Finding a crystal with a target electron affinity among films that contain selenium

We searched 14 films that contain selenium for one with an electron affinity of 3.22 eV, to within 0.05 eV. Candidates were calculated one after the other with TPSS in VASP. The geometries entering these calculations come from a prior relaxation with PBEsol. Earlier calculations give the band gap of every candidate. These values are collected in the table below.

| candidate | crystal structure | film | band gap (eV) |
|---|---|---|---|
| GeSnTeSe(110) | P4mm | 8.9 Å | 0.51 |
| MgZn3SeS3(010) | Cm | 9.7 Å | 2.82 |
| Zn2SeS(11-20) | R3m | 7.8 Å | 2.43 |
| MgZn3Se2S2(11-20) | P3m1 | 9.8 Å | 2.53 |
| In2Se3(110) | Imm2 | 11.6 Å | 1.37 |
| BiSbTe2Se(010) | Cm | 8.5 Å | 0.49 |
| Ti2SeO3(001) | – | 9 Å, Se at the surface | 1.74 |
| Ge4SnTe4Se(11-20) | R3m | 8.4 Å | 0.60 |
| CdSe(110) | zinc blende | 12.9 Å | 1.37 |
| BeCdSeS(11-20) | R3m | 3.9 Å | 3.05 |
| GeSe2(010) | Fdd2 | 21.6 Å | 1.58 |
| SnPbSeS(11-20) | R3m | 8.4 Å | 1.01 |
| BaSe(001) | rock salt | 9.9 Å | 1.96 |
| Cd3TeSe2(11-20) | P3m1 | 8.8 Å | 1.53 |

Among films that contain selenium, a larger band gap mostly goes with a smaller electron affinity, according to earlier results. This guides which candidate to try next.

Starting with MgZn3Se2S2(11-20), we obtain an electron affinity of 3.34 eV. Too high a value calls for a larger band gap. The next candidate is MgZn3SeS3(010), at 2.82 eV, and it gives 3.30 eV. The value lies above the target. A crystal with a larger band gap is therefore next: BeCdSeS(11-20), whose band gap is 3.05 eV. It gives 3.24 eV. This crystal is the one we were looking for, and the search ends here.